AlInAsP (Pmm2): the biaxial strain in the (001) plane that gives a volume per atom of 23.666 Å³ within 0.050 Å³ is sought. Each run uses PBEsol in VASP 6.6.1. The grid of settings is fixed at -3, -2, -1 and 0 %, so every run has to use one of these.

Starting at 0 %: 24.025 Å³. As stretching a crystal usually gives it more volume, a value that is too high calls for a step toward -2 %. That run gives 23.569 Å³. Between -2 % and 0 % the target is crossed, so -1 % is tried: 23.804 Å³. -2 % and -1 % are adjacent settings whose results enclose 23.666 Å³. Neither is within tolerance, so the search stops without a match. -2 % is nearer, at 23.569 Å³. By linear interpolation the target would be reached at about -1.6 %.